Problem: for HfN (rock salt), which share of Hf replaced by Zr brings the density to 10.8 g/cm³ within 0.3 g/cm³? Each trial is a PBEsol calculation in VASP. We may compute the crystal at 0, 25, 50, 75 and 100 % and at no other setting.

Start at 0 %: the result is 14.1 g/cm³. Too high already at the end setting: this leaves only the settings on one side. Trying 25 % next gives 12.4 g/cm³. Drawing a straight line through the last two points puts the target near 49 %. We run the nearest setting, 50 %, and get 10.7 g/cm³. Close enough to 10.8 g/cm³, within the tolerance. Done.

The table below collects each run in turn, from first to last.

```
share replaced (%),density (g/cm³)
0,14.1
25,12.4
50,10.7
```